Adjusting biaxial strain in the (001) plane to reach a chosen volume per atom in MnSeO4 (Cmcm)

The question was at which biaxial strain in the (001) plane the volume per atom of MnSeO4 (Cmcm) came to 13.051 Å³, within 0.010 Å³. This was answered by r2SCAN calculations in VASP. Only the settings -2.25, -1.5, -0.75 and 0 % were available for runs.

The first run, at 0 %, gave 13.138 Å³. So far the result was too high. It is known that stretching a crystal usually gives it more volume. On that basis -0.75 % was chosen next. It gave 13.052 Å³. The result lay within the tolerance, so the search stopped there.